The aim was to find the biaxial strain in the (100) plane that brings the maximum zone-centre phonon frequency without LO shift of W3MoO12 (P4) to 1004.85 cm⁻¹, within 2.00 cm⁻¹. The calculations used PET-OMat-S in UPET 0.3.1. The accessible settings are restricted to -3, -2, -1 and 0 %.

The first run, at -1 %, gave 1011.89 cm⁻¹.

The value was too high, but one run cannot show the direction. We therefore ran a second calculation at -3 % and obtained 1050.34 cm⁻¹.

Since the last step led away from the target, the next run was placed at 0 % in the opposite direction. It yielded 1004.54 cm⁻¹.

This meets the tolerance. In total, the search required three runs.

An interpolation between the runs places the exact value of 1004.85 cm⁻¹ at about -0.04 %.

The following table summarizes every run in the sequence in which it was carried out.

| strain (%) | max. phonon at Γ, no LO shift (cm⁻¹) |
|---|---|
| -1 | 1011.89 |
| -3 | 1050.34 |
| 0 | 1004.54 |